Finding the biaxial strain in the (001) plane that gives PaYO4 (I4_1/amd) a chosen effective electron mass

We want the effective electron mass of PaYO4 (I4_1/amd) to come to 2.361 mₑ, within 0.020 mₑ, and ask which biaxial strain in the (001) plane achieves this. The answer comes from PBEsol calculations in VASP 6.6.1. We can carry out runs at 0, +1.5, +3 and +4.5 % and at no other settings.

Our first calculation is made at 0 %. It gives 1.998 mₑ. Starting at an end of the range gave a value that was too low. That leaves a single direction to search in, and the next choice is +1.5 %. It yields 2.120 mₑ. A linear estimate from the last two runs puts the target near +4.5 %. The nearest setting we can use is +4.5 %, and it gives 2.368 mₑ. The search is finished, since this value is close enough to 2.361 mₑ. It took three runs.